### Finding the strain along [0001] under uniaxial stress at which BeO (wurtzite) reaches a target transverse strain

To find the strain along [0001] under uniaxial stress that brings the transverse strain of BeO (wurtzite) to 0.6 % (tolerance 0.1 %), we ran a series of PBEsol calculations in Quantum ESPRESSO. Only the settings -3, -1.5, +1.5 and +3 % are accessible in the present set of runs.

A first calculation at -1.5 % results in 0.3 %.

At this stage the result was too low. It is known that a crystal that is stretched in one direction usually shrinks across it, so -3 % was chosen next, giving 0.6 %.

Since this result is within the tolerance, no further runs were needed. In total, the search took two runs.